# A search of films that contain silicon for a prescribed ionisation energy

Calculations with HSE06 in the unnamed code are made, one candidate after another, to find which of 13 films that contain silicon reaches an ionisation energy of 7.0 eV within 0.1 eV.

Listed below is the band gap of each candidate, as found in earlier calculations.

| candidate | crystal structure | film | band gap (eV) |
|---|---|---|---|
| Cu2SiS3(100) | Cmc2_1 | 16.2 Å | 2.7 |
| CdSiP2(110) | I-42d | 18.0 Å | 1.8 |
| Sr3SiO(001) | Pnma | 14.1 Å | 0.4 |
| AlSiP3(001) | Pnma | 9.1 Å | 0.8 |
| CdSiN2(010) | Pna2_1 | 6.7 Å | 2.6 |
| CdAg2SiS4(100) | I-42m | 8.3 Å | 1.1 |
| SrCu2SiS4(100) | I-42m | 12.3 Å | 2.6 |
| ZnSiO3(11-20) | R-3 | 7.1 Å | 4.7 |
| MgSiO3(110) | Cmcm | 7.7 Å | 4.5 |
| SiO2(101) | P4_12_12 | 8.2 Å | 7.1 |
| Ag2SiTe3(010) | Cmc2_1 | 11.4 Å | 1.5 |
| Ag2SiSe3(010) | Cmc2_1 | 10.8 Å | 2.1 |
| Cd2SiSnP4(100) | I-4 | 14.4 Å | 1.6 |

The choice follows a trend seen in earlier results for films that contain silicon, in which a larger band gap mostly goes with a higher ionisation energy. For Sr3SiO(001), the first candidate, the calculation yields 1.9 eV. This is too low, so a crystal with a larger band gap is taken next: ZnSiO3(11-20), whose band gap is 4.7 eV. It gives 8.1 eV. A straight line through the preceding two results points to a band gap of about 3.9 eV. The candidate nearest this value is MgSiO3(110) (4.5 eV), for which 7.0 eV is obtained. This crystal therefore meets the requirement, and the search ends.